**Candidates for a given minimum direct gap among crystals of space group Cm**

The question addressed is which of 11 crystals of space group Cm has a minimum direct gap of 4.0 eV, within 0.2 eV. The minimum direct gap is calculated one candidate at a time with PBEsol in CP2K 2026.2. Relaxation of the crystal structures was carried out earlier with r2SCAN. Known values of the mean atomic mass are available for every candidate, as listed here.

\begin{tabular}{lr}
\hline
candidate & mean atomic mass (u) \\
\hline
In4Te5S & 112.9 \\
CdCu2SiTe3Se & 91.2 \\
Lu2ScNbO7 & 54.5 \\
Ti3N2O3 & 27.5 \\
BaZr2PbO6 & 62.3 \\
ZrHfSi2O8 & 37.8 \\
Al3InSb3As & 79.5 \\
W3MoO12 & 52.5 \\
Cd6HgTe6Se & 122.8 \\
Sc2HfGeO7 & 41.2 \\
Si7SnC8 & 25.7 \\
\hline
\end{tabular}

The selection is guided by a trend seen in earlier results for crystals of space group Cm: where the mean atomic mass is higher, the minimum direct gap is mostly smaller.

A first calculation was made for BaZr2PbO6, giving 3.7 eV. The value is too low. The search moves to a lower mean atomic mass. For Lu2ScNbO7, with 54.5 u, the result is 4.1 eV. The result matches the target, 4.0 eV, and this crystal is accepted. The search is completed after two runs.